The effective hole mass of crystals that contain boron and how to select by it

In this exercise we search among 9 crystals that contain boron for one whose effective hole mass is 0.680 mₑ within 0.020 mₑ. Each candidate is calculated in turn with revTPSS in VASP 6.6.1. Before these calculations, the structures were relaxed with PBE, a different method.

The minimum direct gap of every candidate is already known from earlier calculations, and the values are collected in the following table.

| candidate | minimum direct gap (eV) |
|---|---|
| ScAl2BN4 (P3m1) | 2.34 |
| AlGaBP3 (C222_1) | 1.45 |
| B3SbP2 (Cc) | 1.17 |
| Sc3InBN5 (R3m) | 1.60 |
| Al2InBN4 (P3m1) | 1.00 |
| YAl2BN4 (P3m1) | 2.05 |
| GaBP2 (R3m) | 1.25 |
| Al2GaBN4 (P3m1) | 3.24 |
| B3P2N (P3m1) | 0.51 |

Earlier results for crystals that contain boron show that those with a larger minimum direct gap mostly have a larger effective hole mass, and we use this to guide the choice among the candidates.

The first candidate is Al2GaBN4, and its effective hole mass comes out as 0.706 mₑ. The value lies above the target, so the next candidate should have a smaller minimum direct gap. We take YAl2BN4, with 2.05 eV, and obtain 0.674 mₑ. This crystal is therefore the one we were looking for.